The aim was to identify the strain along [100] under uniaxial stress at which In3SbAsP (Cm) has a volume per atom of 29.45 Å³, within 0.05 Å³. To this end, r2SCAN calculations were carried out with VASP. Runs can be performed only at the settings -1.5, 0, +1.5 and +3 %, and no intermediate values are accessible.

A value of 30.07 Å³ resulted from the initial run at +3 %.
The value obtained so far was too high. Since stretching a crystal usually gives it more volume, the search moved to 0 %, which gave 29.58 Å³.
Linear estimation from the last two runs gives approximately −0.8 %. The calculation was therefore performed at −1.5 %, the nearest setting available, and gave 29.35 Å³.
No setting was found that meets the tolerance. The results for −1.5 % and 0 %, two neighbouring settings, lie on either side of 29.45 Å³. With 29.35 Å³, −1.5 % comes closest. Interpolating linearly between the two results gives an estimate of about −0.8 %.